Question: at which strain along [110] under uniaxial stress does Si (diamond) reach a minimum optical phonon frequency of 503.28 cm⁻¹, to within 0.70 cm⁻¹? The answer comes from PBEsol calculations run in VASP. Runs exist for -2.4, -1.2, +1.2 and +2.4 % and for no other settings.

We start at -2.4 %, which gives 510.52 cm⁻¹.

An extreme setting was tried first. The value there is too high. Only one direction is left open. Setting -1.2 % is run next. It yields 509.34 cm⁻¹.

Still short of the target, though moving the right way. Going on to +1.2 % gives 502.93 cm⁻¹.

This is close enough to the target of 503.28 cm⁻¹, and the search ends after three runs.